For AlN (rock salt), the question is which share of Al replaced by Ti gives a density of 5.1 g/cm³ within 0.1 g/cm³. Each run is an r2SCAN calculation in VASP. The entries for this crystal cover 0, 25, 50, 75 and 100 % and no other settings.

Starting at 100 %, the run gives 5.4 g/cm³. A value above the target at the end of the range leaves only one direction open. The run with 50 % comes next and gives 4.7 g/cm³. A linear estimate through the last two points gives about 79 %, so the next run is at 75 %. It yields 5.1 g/cm³. This value is close enough to 5.1 g/cm³, so no further runs are needed. Total: three runs.